The aim is to find the biaxial strain in the (001) plane at which the maximum zone-centre phonon frequency without LO shift of ZrO2 (P4_2/mnm) reaches 800.4 cm⁻¹, to within 3.0 cm⁻¹. Calculations with PBEsol in Quantum ESPRESSO 7.5 are used for this. Only the following settings can be calculated: -2.25, -1.5, -0.75 and 0 %.

First run: 768.4 cm⁻¹ at 0 %. The search began at one end of the range, where the value came out too low. Moving to the only side left, -1.5 % gives 794.8 cm⁻¹. Not yet far enough, so the search continues to -2.25 %, which gives 808.2 cm⁻¹. No available setting gives 800.4 cm⁻¹ within the tolerance. The neighbouring settings -2.25 % and -1.5 % bracket it, and -1.5 % is the closer, with 794.8 cm⁻¹. On a straight line between them, the target is reached at about -1.81 %.